Calculations with PBEsol in VASP are used to find at which biaxial strain in the (001) plane the volume per atom of Sr2SiCN4 (C2/m) comes to 17.785 Å³, within 0.008 Å³. Calculations can be done at -2.4, -1.6, -0.8 and 0 % only.

We start at -2.4 %. The result is 17.834 Å³. The search started at an end of the range. That result is too high. The remaining settings all lie on one side. We run -1.6 % next and obtain 17.780 Å³. This is within the tolerance, so the search ends. The exact target of 17.785 Å³ lies at about -1.674 %, by interpolation between runs.